# Screening crystals that contain gallium for a specified minimum direct gap

Which of 10 crystals that contain gallium has a minimum direct gap of 2.03 eV, within 0.10 eV? The minimum direct gap is calculated with HSE06@PBE in GPAW 26.7.0, one candidate at a time. The structures used here were relaxed with PBE in advance. Known mean atomic mass of the candidates:

| candidate | structure | mean atomic mass (u) |
|---|---|---|
| GaPO4 | I-4 | 27.45 |
| Al2Ga3As3P2 | Imm2 | 54.98 |
| GaInAg2S4 | I-4 | 66.07 |
| GaAgO2 | P6_3/mmc | 52.40 |
| Al2Ga3In3N8 | P3m1 | 44.98 |
| GaBP2 | R3m | 35.62 |
| LiGaO2 | I4_1/amd | 27.17 |
| Al3Ga5N8 | Cm | 33.85 |
| LuYGaN3 | Imm2 | 62.60 |
| YGa6InN8 | P-42m | 45.88 |

For crystals that contain gallium, earlier results link a higher mean atomic mass to a smaller minimum direct gap in most cases. The choice follows this rule. Starting with LiGaO2 gives a minimum direct gap of 4.97 eV. Too high. Next is a crystal with a higher mean atomic mass: Al2Ga3As3P2, at 54.98 u. It gives 2.02 eV. This meets the target within the tolerance, so the search ends here with this crystal.